Which biaxial strain in the (001) plane brings the band gap of AlGa2SbAs2 (Cm) to 0.467 eV, within 0.020 eV? Calculations with AM05 in VASP 6.6.1 can answer this. Before these calculations, the structures were relaxed with a different method, r2SCAN. Please keep in mind that only -2, -1, 0, +1 and +2 % can be computed. Intermediate settings are not accessible.

At 0 %, the calculation gives 0.549 eV. The value is above the target. Since one point does not indicate the direction, I tried +1 % next, which gave 0.503 eV.

Drawing a straight line through the two most recent points puts the target near +1.8 %, so the next run is at +2 %, the closest setting available, and it yields 0.418 eV. The target of 0.467 eV falls between the results obtained at the neighbouring settings +1 % and +2 %. Neither is within the tolerance, so no setting is found. The closest result is the one for +1 %, namely 0.503 eV. A linear estimate between the two points gives about +1.4 %.